The biaxial strain in the (001) plane needed for a given volume per atom of Si2GeO6 (C222)

To find the biaxial strain in the (001) plane at which Si2GeO6 (C222) has a volume per atom of 14.709 Å³ within 0.010 Å³, runs at several settings are calculated with rigid-ion Morse in LAMMPS. Calculations are available only at -2.25, -1.5, -0.75 and 0 %.

The search begins at 0 %, which gives 14.889 Å³.

The value found up to this point is too high. Stretching a crystal usually gives it more volume, so the search moves to −0.75 %, where the result is 14.801 Å³.

A straight line through the last two runs reaches the target at about −1.53 %. The nearest available setting is −1.5 %, which gives 14.709 Å³.

The target is reached within the tolerance, and the search finishes here.